Picking a crystal with a set band gap from crystals that contain indium

The question is which of 10 crystals that contain indium has a band gap of 0.56 eV, within 0.05 eV. The band gap is calculated with LDA in SIESTA, one candidate at a time. All calculations start from structures already relaxed with r2SCAN.

Already known for every crystal is the mean atomic mass, given in the table below.

```
candidate           mean atomic mass (u)
ZnIn4CdO8 (F-43m)                  54.65
AlGa3In2Sb6 (P3m1)                 99.70
InAuSn (P4/nmm)                   143.50
YSc2AlInN5 (Imm2)                  39.07
YSc2In2N5 (C2/m)                   47.85
YScIn2N4 (R-3m)                    52.44
AlGaIn2Sb4 (R3m)                  101.67
In4BiP3 (P-43m)                    95.15
ZnIn4CdSe8 (C2)                    90.63
YIn4N5 (I4/m)                      61.82
```

For crystals that contain indium, earlier results suggest that a higher mean atomic mass usually comes with a smaller band gap, so the choice follows that trend.

1. A first run on YSc2AlInN5 yields 0.64 eV.
2. Too high. Moving to a higher mean atomic mass, the next candidate is YSc2In2N5 at 47.85 u, giving 1.33 eV.
3. Here YSc2In2N5 breaks the rule of thumb, moving away from the target, so more than mean atomic mass matters. To bring the value down, In4BiP3 is next, as its mean atomic mass is higher (95.15 u). The result is 0.00 eV.
4. To bring the value up, YIn4N5 is next, as its mean atomic mass is lower (61.82 u). The result is 0.53 eV.

Close enough: this is the crystal that was wanted.